The question is which biaxial strain in the (0001) plane gives Li4NCl (R-3m) an in-plane stress of −1.069 GPa, with a tolerance of 0.100 GPa. Runs with rev-vdW-DF2 in CP2K 2026.2 settle it. The setting must come from the list -1, -0.5, +0.5 and +1 %, as these are the only values at which a run is possible.

We start the search at +0.5 %, which gives 0.514 GPa. The value so far is too high. Since more stretching needs more tensile stress, the next run moves to −0.5 %, which gives −0.537 GPa. A linear estimate from the last two runs places the target near −1.01 %. We run at −1 %, the closest available setting, and obtain −1.098 GPa. This lies within the tolerance, and the search ends after three runs.

The table below collects the runs just described and keeps the order in which they were carried out.

```
strain (%),in-plane stress (GPa)
0.5,0.514
-0.5,-0.537
-1,-1.098
```